# Reaching a target density in Fe3Co8Pd (P2/m) by varying the biaxial strain in the (010) plane

To find the biaxial strain in the (010) plane at which Fe3Co8Pd (P2/m) has a density of 9.28 g/cm³, within 0.01 g/cm³, a series of PBEsol calculations was run in VASP. Runs can be performed at -2, -1, 0, +1 and +2 %, and at no settings in between.

At 0 %, the first calculation gives a value of 9.39 g/cm³. At this point the result is too high. It is known that stretching a crystal usually lowers its density. This points the search toward +1 %, where the value is 9.33 g/cm³. According to a straight line through the previous two runs, the target lies at about +1.8 %. At +2 %, the setting closest to this, the calculation gives 9.27 g/cm³. This meets the target of 9.28 g/cm³ within the tolerance, so the search stops after three runs.